Search log for Bi2Te2Se (R-3m): which strain along [1-100] under uniaxial stress gives a band gap of 0.289 eV, with a tolerance of 0.006 eV? Each point is a TM calculation in VASP. For the structures, a prior HSE06+D3 relaxation was used. We can run at -1.5, -0.75, 0, +0.75 and +1.5 %, with nothing in between.

Run 1, at -0.75 %, comes out at 0.388 eV. Above target so far. To find out which way to go, the next run is at 0 % and gives 0.369 eV. Not far enough yet. Continuing to +0.75 % yields 0.334 eV. Fitting a straight line to the last pair of runs points to about +1.71 %. At +1.5 %, the nearest setting on offer, the result is 0.290 eV. That is within tolerance, so the search stops here.